## Finding the pressure at which TaVO5 (I4mm) reaches a set lattice parameter a

Calculations with PBEsol in GPAW 26.7.0 determine at which pressure the lattice parameter a of TaVO5 (I4mm) reaches 5.088 Å, to within 0.001 Å. Only the settings 0, 2, 4 and 6 GPa can be computed.

Run one, at 0 GPa: 5.099 Å. The value so far is too high. Since pressure usually shortens the lattice parameters, the next run uses 2 GPa, which gives 5.088 Å. The result lies close enough to 5.088 Å, within the tolerance, and the search is complete.